**Search over biaxial strain in the (0001) plane for a target maximum atomic spin moment of PdRuSi (P-62m)**

The maximum atomic spin moment of PdRuSi (P-62m) should reach 0.229 μB within 0.007 μB. The biaxial strain in the (0001) plane is varied to find the point. Method: PBEsol, program: GPAW. The available settings are -1, 0, +1 and +2 %. No others can be run.

The first run is at 0 %. It gives 0.173 μB. Below target. With one point the trend is unknown, so +2 % is tried next. Result: 0.229 μB. This is close enough. The search is complete after two runs.